The mean nearest-neighbour distance of crystals that contain nickel: locating a crystal with a wanted value

Among 16 crystals that contain nickel, the one with a mean nearest-neighbour distance of 1.7984 Å is to be found, to within 0.0300 Å. The candidates are calculated one at a time in SevenNet 0.13.0 with SevenNet-0. The following table lists the mean atomic mass of each candidate, which is already known.

\begin{tabular}{lrr}
\hline
candidate & structure & mean atomic mass (u) \\
\hline
Ga3Ni2 & P-3m1 & 65 \\
FeNi2 & I4/mmm & 58 \\
YNi & Pnma & 74 \\
NiRhMo6 & Pm-3 & 92 \\
AlNi3 & P-3m1 & 51 \\
CoNi2PdSi8 & Pmm2 & 42 \\
Ni3SO6 & R3 & 30 \\
Ni3TeO6 & R3 & 40 \\
SrNi2As2 & I4/mmm & 71 \\
Fe2Ni9Pt & Cmmm & 70 \\
Y4Ti3NiO12 & P-1 & 37 \\
NiRh3 & Cu3Au type & 92 \\
Lu4CdNi & F-43m & 145 \\
LiNi6P4 & P-6m2 & 44 \\
Ni2W & Cmcm & 100 \\
Zr2HfTi3Al2Ni & Amm2 & 69 \\
\hline
\end{tabular}

Among crystals that contain nickel, a higher mean atomic mass has mostly been found together with a larger mean nearest-neighbour distance in earlier results. The search is guided by this rule. A value of 2.5616 Å is obtained for SrNi2As2, the first candidate. This result is too high, so a crystal with a lower mean atomic mass is chosen next: Ni3SO6, whose mean atomic mass is 30 u. It gives 1.7971 Å. This result lies within the tolerance, and the search among the crystals is stopped here after two runs.